Using PBE in VASP 6.6.1, we calculate the elastic constant C12 of one candidate at a time, looking among 11 crystals that contain cadmium for one that gives 38.6 GPa within 4.0 GPa. Here is the volume per atom for each candidate, as found in earlier calculations.

```
candidate,volume per atom (Å³)
BaCd2Sb2 (P-3m1),33.5
TaCd2BiO6 (R-3),14.2
BeCd2TeSe2 (P3m1),27.4
Li2CdSiS4 (I-4),21.3
MnCdTe2 (R3m),34.1
Zn4CdS5 (I-4m2),21.3
MgCd2Te3 (P6_3mc),35.7
CdSnO3 (R-3),13.6
Cd4TeSe3 (P-43m),31.4
Mg3Cd3SeS5 (P3m1),25.2
RbCdCl3 (cubic perovskite),29.5
```

A useful pattern from earlier results: among crystals that contain cadmium, a larger volume per atom mostly comes with a lower elastic constant C12. We will use this as a guide. Our first calculation is for MnCdTe2, with a result of 29.9 GPa. The result is below the target. Following the rule of thumb, we move to a smaller volume per atom and choose Cd4TeSe3 (31.4 Å³), which gives 36.8 GPa. This is within the tolerance of the target, so this crystal is the one we were looking for.